### Crystals of space group Pm-3m and the search for a wanted elastic constant C44

The task is to find, among 12 crystals of space group Pm-3m, a crystal with an elastic constant C44 of 34 GPa within 6 GPa. We use PBEsol in the unnamed plane-wave code and treat the candidates one by one.

Earlier calculations give the volume per atom of each candidate, as the following table lists.

| candidate | volume per atom (Å³) |
|---|---|
| Fe8Co3Ni | 13.02 |
| Sc3InO | 16.95 |
| Sc3AlO | 16.32 |
| Sn3PbSe4 | 26.92 |
| Nb4C3N | 10.89 |
| Sc3GaO | 15.92 |
| La3SnO | 24.85 |
| TiPd3Si8 | 16.24 |
| CaSn3S4 | 23.42 |
| Mg3SnO | 16.44 |
| Ta3WC4 | 10.76 |
| Ti4O | 13.87 |

The choice of the next candidate follows a trend seen in earlier results for crystals of space group Pm-3m: a larger volume per atom mostly comes with a lower elastic constant C44. The first candidate is Sn3PbSe4, and its elastic constant C44 comes out as 17 GPa. The value lies below the target. We therefore choose La3SnO, with a smaller volume per atom of 24.85 Å³, and obtain 36 GPa. With this crystal the search reaches its goal. It takes two runs in all.